Finding the thickness of a film with (10-10) faces that gave LiMgP (P-62m) a set mean nearest-neighbour distance

Aim of this series: the thickness of a film with (10-10) faces giving LiMgP (P-62m) a mean nearest-neighbour distance of 2.5409 Å within 0.0020 Å, found from runs with PBE in the unnamed code. The runs were limited to 5.7, 11.3, 17 and 22.7 Å. No other settings were possible.

The first run, at 11.3 Å, gave 2.5301 Å.

Too low. With only one point the direction was not known, so a second run followed at 5.7 Å, giving 2.4810 Å.

Since the last step had gone the wrong way, a run on the other side, at 17 Å, was made next. It gave 2.5399 Å.

The result lay within the tolerance, so the search stopped there.